At which share of Ca replaced by Mg does the volume per atom of CaO (rock salt) come to 14.13 Å³, within 0.20 Å³? Calculations with MACE-MPA-0 in MACE answer this. The set of permitted settings is 0, 25, 50, 75 and 100 %. Runs outside this set are not possible.

Starting at 50 %, the calculation gives 12.13 Å³. Since the result falls short of the target and a single point gives no direction, a probe at 75 % follows. It returns 10.96 Å³. Drawing a straight line through the last two points puts the target near 7 %. The run at 0 %, the closest available setting, gives 14.11 Å³. The target of 14.13 Å³ is met within tolerance, and the search stops here.

The following table records each run described above, in the order performed.

| share replaced (%) | volume per atom (Å³) |
|---|---|
| 50 | 12.13 |
| 75 | 10.96 |
| 0 | 14.11 |